A formation energy of −1.572 eV/atom, within 0.100 eV/atom, is to be found among 14 crystals that contain zirconium. Calculations with PBEsol in VASP are carried out for one candidate at a time.

Values of the volume per atom are available from earlier calculations for all candidates and are summarised in the following table.

<table>
<tr><th>candidate</th><th>structure</th><th>volume per atom (Å³)</th></tr>
<tr><td>Sr2ZrVO6</td><td>P4/mmm</td><td>12.7</td></tr>
<tr><td>Zr4BS2N</td><td>P-3m1</td><td>15.2</td></tr>
<tr><td>Zr3C2</td><td>P-3m1</td><td>15.3</td></tr>
<tr><td>BaSrZrVO6</td><td>F-43m</td><td>12.9</td></tr>
<tr><td>Zr2HfN3</td><td>Cmcm</td><td>11.6</td></tr>
<tr><td>Zr2TaMoB8</td><td>Pmmm</td><td>9.4</td></tr>
<tr><td>ZrHf</td><td>R-3m</td><td>21.9</td></tr>
<tr><td>ZrTiVN3</td><td>P3m1</td><td>9.8</td></tr>
<tr><td>Zr3Ti2Al</td><td>R32</td><td>19.4</td></tr>
<tr><td>Zr2RuN</td><td>P6_3/mmc</td><td>14.8</td></tr>
<tr><td>ZrMoSi4</td><td>P2</td><td>14.7</td></tr>
<tr><td>ZrTi2WSi4</td><td>I-4m2</td><td>16.5</td></tr>
<tr><td>ZrTa2MoSi2</td><td>Fmm2</td><td>16.1</td></tr>
<tr><td>ZrTeS5</td><td>Amm2</td><td>29.2</td></tr>
</table>

In earlier results for crystals that contain zirconium, the formation energy mostly rises with the volume per atom, a larger volume per atom going with a higher formation energy. This trend guides the selection.

The calculation is first performed for ZrMoSi4, yielding a formation energy of −0.588 eV/atom.

A crystal with a smaller volume per atom is needed because the last value is too high. The choice falls on ZrTiVN3 (volume per atom 9.8 Å³), which gives −1.646 eV/atom.

The target of −1.572 eV/atom is met within the tolerance, and the search among the crystals ends here.